# Adjusting pressure to reach a target Drude plasma energy for Ta (bcc)

The task is to find the pressure at which Ta (bcc) has a Drude plasma energy of 9.606 eV, to within 0.040 eV. I use PBE in VASP for the runs. Only the following settings can be used for a run: 0, 5, 10 and 20 GPa.

Starting at 0 GPa, I get 8.733 eV. Run one was made at the extreme setting and fell short of the target. With the remaining settings all on one side, 5 GPa came next. Its result was 8.983 eV. From the last two runs, a linear estimate gives roughly 17.5 GPa. I use 20 GPa, as close as the settings allow, and get 9.605 eV. The value is within the tolerance, which completes the search in three runs.